The biaxial strain in the (001) plane that gives SiGe4Sn3 (P-43m) a chosen strain normal to the plane

At which biaxial strain in the (001) plane does the strain normal to the plane of SiGe4Sn3 (P-43m) reach 3.04 %? A deviation of 0.30 % is allowed. The runs use GFN1-xTB in tblite. The settings at which a calculation may be performed are restricted to -2.4, -1.2, +1.2 and +2.4 %.

At +1.2 %, the first run yields -1.50 %. So far the result was too low. It is known that a crystal that is stretched in a plane usually gets thinner across it. That pointed to -1.2 % as the next setting. The run gave 1.46 %. A straight line through the last two runs reaches the target at about -2.5 %. The nearest available setting is -2.4 %. It gives 2.91 %. The target is met within the tolerance. That ends the search after three runs.

The table below lists every run. The runs appear in the order in which they were made.

| strain (%) | normal strain (%) |
|---|---|
| 1.2 | -1.50 |
| -1.2 | 1.46 |
| -2.4 | 2.91 |